Among 11 crystals that contain gallium, one with an elastic constant C12 of 48 GPa, within 5 GPa, is wanted. Calculations with r2SCAN+D3(BJ) in the unnamed plane-wave code treat one candidate at a time.

For each candidate, the formation energy is already known from previous calculations. The table below shows these values.

| candidate | formation energy (eV/atom) |
|---|---|
| ScGaAu2Se4 (P-3m1) | −0.7498 |
| Sr6GaN5 (P6_3/mcm) | −0.8265 |
| Ga2SeS (P-6m2) | −0.7481 |
| Ga4TeSeS2 (P3m1) | −0.6380 |
| Ga4Se3S (P3m1) | −0.7129 |
| ZnGaIn3CdO8 (R3m) | −1.7785 |
| Al3Ga2InAs6 (P31m) | −0.4992 |
| ScGaIn2O6 (R3) | −2.4047 |
| ScGaAu2S4 (P-3m1) | −0.9985 |
| GaGeTe3 (P-31m) | −0.1551 |
| YScGaN3 (P3m1) | −1.4285 |

Among crystals that contain gallium, a higher formation energy has in earlier results mostly gone together with a lower elastic constant C12. The search draws on this tendency. For YScGaN3, the first candidate, the calculation yields 146 GPa. The result exceeds the target. We therefore turn to GaGeTe3, whose formation energy of −0.1551 eV/atom is higher. Its value is 33 GPa. A linear estimate gives a formation energy of about −0.3241 eV/atom for the target. Of the candidates left, Al3Ga2InAs6 lies closest, at −0.4992 eV/atom. It gives 51 GPa. The tolerance is satisfied. The search ends with this crystal.